Among 11 crystals that contain magnesium, we look for one with a mean nearest-neighbour distance of 2.67 Å, within 0.02 Å, calculating the mean nearest-neighbour distance with PET-MAD-S 1.6 in UPET for one candidate at a time.

Below, the candidates are listed together with their known mean atomic mass.

| candidate | structure | mean atomic mass (u) |
|---|---|---|
| Mg2PtSn | P6_3/mmc | 91 |
| Mg2ZnCdS4 | Cm | 44 |
| Mg2Zn3SeS4 | R3m | 45 |
| MgZn3S4 | P-43m | 44 |
| MgZnSe2 | P-6m2 | 62 |
| MgCuAg | Imma | 65 |
| Lu2Mg | R32 | 125 |
| MgHg3SeS3 | Pm | 100 |
| MgCd2Te3 | Imm2 | 105 |
| Mg2GeSnP4 | I-4 | 45 |
| MgCd4Te5 | R3m | 111 |

Earlier work on crystals that contain magnesium shows that their mean atomic mass and mean nearest-neighbour distance mostly rise together: a higher mean atomic mass tends to mean a larger mean nearest-neighbour distance. This informs our choice. First in line is Mg2PtSn. Its mean nearest-neighbour distance is 2.71 Å. This is too high, so we turn to a crystal with a lower mean atomic mass: MgCuAg, whose mean atomic mass is 65 u. It gives 2.68 Å. This is within the tolerance of the target value, so this crystal is the one we were looking for, found after two runs.